The task was to identify, among 9 crystals of space group Cmmm, a crystal with a degree of spin polarisation near the Fermi level of 83 % ± 3 %. I calculated candidates one by one using LDA in SIESTA. Before these calculations, I relaxed all structures with PBEsol. The table below lists the mean atomic mass of each candidate, which was already known.

```
candidate    mean atomic mass (u)
MnNi2Pt3Ru2                119.96
Co3Pd                       70.80
MnCo2Ni5                    58.28
Al4CoCu2Pt                  61.13
CrPbO4                      53.87
MnCo2Pt5                   143.53
Fe2NiPt                     91.37
MnCo2Pd5                    88.11
NbVO4                       34.64
```

For crystals of space group Cmmm, earlier results show that a higher mean atomic mass mostly goes with a lower degree of spin polarisation near the Fermi level, and I choose the next candidate on that basis. My first calculation was for MnCo2Pd5. It gave 61 %. To bring the value up, I picked Co3Pd, with a lower mean atomic mass (70.80 u), and got 75 %. The two latest results, joined by a straight line, point to a mean atomic mass of roughly 60.91 u. I chose Al4CoCu2Pt, whose mean atomic mass of 61.13 u is closest, and got 10 %. For Al4CoCu2Pt the value moved the wrong way, so the mean atomic mass is only a rough guide. The search continued. Since the value falls short of the target, I took NbVO4, whose mean atomic mass is lower at 34.64 u. The result was 81 %. This is the crystal the search was meant to find, and no further candidates need checking.